The biaxial strain in the (001) plane at which the density of Ni2Cu3 (C2/m) reaches 8.78 g/cm³, within 0.02 g/cm³, is determined from calculations with EAM in LAMMPS 22 Jul 2025. The settings accessible to the calculations are restricted to -4.5, -3, -1.5 and 0 %.

The search is started at -4.5 %, which yields 9.16 g/cm³. Because stretching a crystal usually lowers its density, and the current value is too high, the search was moved to -3 %. There, 9.05 g/cm³ was obtained. The straight line through the two latest values crosses the target at roughly +0.7 %. Accordingly, 0 % is chosen as the nearest available setting, and 8.79 g/cm³ is obtained. This result meets the target within the tolerance. The search was accordingly concluded, three runs having been made in all.